This page follows a search among 10 crystals of space group R3m for a formation energy of -1.42 eV/atom, within 0.04 eV/atom. Each candidate gets its own BLYP calculation in VASP. For each candidate, we already know the mean nearest-neighbour distance from previous calculations. The table collects these values.

```
candidate  mean nearest-neighbour distance (Å)
Hf2CN                                   2.1601
Ti2CN                                   2.0255
TiSiC2                                  1.9570
GeSiC2                                  1.9344
Zr2CN                                   2.1882
HfMoCN                                  2.2231
Mg4CdS5                                 2.4962
ZrSiC2                                  2.0023
TiMoCN                                  2.1541
HfSiC2                                  1.9956
```

For crystals of space group R3m, earlier results link a larger mean nearest-neighbour distance to a lower formation energy in most cases, and we pick candidates accordingly.

The first candidate is Hf2CN, and its formation energy comes out as -1.14 eV/atom.

This is too high, so we move to a crystal with a larger mean nearest-neighbour distance: HfMoCN, with 2.2231 Å. It gives -0.76 eV/atom.

HfMoCN moves the result away from the target, which shows the limits of the mean nearest-neighbour distance as a guide. We need a lower result, so we take Mg4CdS5, with a larger mean nearest-neighbour distance of 2.4962 Å. The calculation gives -1.44 eV/atom.

This is the crystal we look for, and no further candidates are needed.